## Candidates from crystals that contain fluorine with a required minimum direct gap

Which of 11 crystals that contain fluorine has a minimum direct gap of 5.306 eV, within 0.300 eV? To find out, we calculate the minimum direct gap of one candidate after another with optB88-vdW in CP2K. The following table lists the volume per atom of each candidate, taken from earlier calculations.

```
candidate,structure,volume per atom (Å³)
AuAsF4,Cmmm,16.75
LiYI2F2,R3m,25.94
AuBiF4,Cmmm,19.24
Cs2PtI3F3,Fmm2,32.59
KAuF4,I4/mcm,17.22
LiF,rock salt,8.30
NaBF4,Cmcm,12.06
Cs2PtBr3F3,Fmm2,27.77
NaLiMg2F6,Amm2,10.77
Sn2PF,Pmn2_1,25.53
AuSbF4,Cmmm,18.61
```

Earlier results for crystals that contain fluorine show that those with a larger volume per atom mostly have a smaller minimum direct gap. This guides the choice of the next candidate.

A first calculation, for NaBF4, yields 8.279 eV. Since the value is too high, the next candidate is AuBiF4, with a larger volume per atom of 19.24 Å³. Its result is 0.359 eV. Following a straight line through the last two results, the target should lie near a volume per atom of 14.76 Å³. The closest remaining candidate, AuAsF4 at 16.75 Å³, gives 0.976 eV. The search ends here without a match. Based on the results so far and the rule that guided the search, the wanted crystal should have a volume per atom between 12.06 Å³ and 16.75 Å³, but none of the untried candidates falls in that range. The closest result came from NaBF4, at 8.279 eV.